At which biaxial strain in its plane does the film height of HfBiCl (single layer) reach 4.144 Å, within 0.008 Å? To answer this I ran calculations with PW91 in GPAW 26.7.0. The calculations can only be carried out at 0, +1, +2 and +3 %, so the answer is limited to these settings.

The starting point was 0 %, where the result was 4.242 Å.

With the extreme setting of the first run giving too high a result, every remaining candidate lay on a single side of it. Of these, +1 % was tried next, and the calculation returned 4.203 Å.

This was a step in the right direction but not a sufficient one, so I went on to +2 %. It gave 4.163 Å.

The direction was right, though the step was too small. A run further on, at +3 %, gave 4.122 Å.

No setting meets the requirement. The target of 4.144 Å lies between the results for +2 % and +3 %, which are neighbouring settings, but neither result is within the tolerance. The closer of the two is +2 %, with 4.163 Å. A straight line between the two results reaches 4.144 Å at about +2.5 %.